Among 10 crystals that contain oxygen, which one has a volume per atom of 11.44 Å³, within 0.40 Å³? We calculate the volume per atom one candidate at a time with PBE in VASP 6.6.1.

To guide the choice, this is the mean atomic mass of every candidate, already known:

| candidate | structure | mean atomic mass (u) |
|---|---|---|
| Be4TeO7 | F-43m | 23 |
| SiGeO4 | I4_1/amd | 27 |
| TiFe2O5 | Cmcm | 30 |
| Zn3WPb3Sb2O14 | P321 | 64 |
| ScGa2InO6 | P-3m1 | 40 |
| BaZnSeO | Pm | 74 |
| YBiTeO2 | I4mm | 91 |
| HfCd4SnO8 | P2/m | 62 |
| Sr2MnO3 | Immm | 46 |
| ZnAl2PbO6 | P-6m2 | 42 |

So, going by earlier results for crystals that contain oxygen, a higher mean atomic mass mostly means a larger volume per atom, and that is how the candidate is chosen. The first calculation is for Be4TeO7, and the result is 9.36 Å³. Since that is too low, TiFe2O5, with a higher mean atomic mass of 30 u, is next. Result: 11.68 Å³. So this is the crystal we were looking for.